The question is which of 11 crystals of space group Amm2 reaches a density of 4.65 g/cm³, within 0.10 g/cm³. I compute the candidates one by one with PBE+D3(BJ) in VASP 6.6.1.

The mean atomic mass of each candidate is already known and is listed below.

```
candidate,mean atomic mass (u)
MgPbO2,66
ZrHfSi2O8,38
AlB2N3,15
In4SbAs2P,95
GaIn3P4,67
MgGeO2,32
MgSnO2,44
YAl2BN4,26
Al2B4SbN5,24
Al3Ga3Sb2N4,49
In2B4P3N3,34
```

I chose candidates with this in mind: among crystals of space group Amm2, earlier results show that the density is mostly higher where the mean atomic mass is higher. I start with YAl2BN4, whose density comes out at 3.19 g/cm³. Too low, so next comes MgSnO2 with a higher mean atomic mass of 44 u, giving 5.35 g/cm³. The last two results, joined by a straight line, suggest a mean atomic mass of about 38 u. I take ZrHfSi2O8 (38 u) as the nearest candidate left and get 5.66 g/cm³. Contrary to the rule of thumb, ZrHfSi2O8 took the value further from the target. The mean atomic mass clearly does not decide everything, and I go on. To bring the value down, I pick MgGeO2, with a lower mean atomic mass (32 u), and get 4.62 g/cm³. So this crystal is the one I was looking for, found after four runs.